We search for the biaxial strain in the (001) plane that brings the mean nearest-neighbour distance of ZnCu2GeSe4 (I-42m) to 2.3857 Å within 0.0020 Å, using PBEsol in VASP 6.6.1. The setup permits calculations at -1.5, 0, +1.5 and +3 % and at no other settings.

A first calculation at 0 % returns 2.3889 Å.
The current result is too high, and stretching a crystal usually moves its atoms apart. The search therefore tries −1.5 % next and obtains 2.3811 Å.
This search ends without a qualifying setting. The neighbouring settings −1.5 % and 0 % bracket the target of 2.3857 Å, and neither falls within the tolerance. The closest result belongs to 0 %, at 2.3889 Å. Linear interpolation between the two results gives about −0.6 % for the target.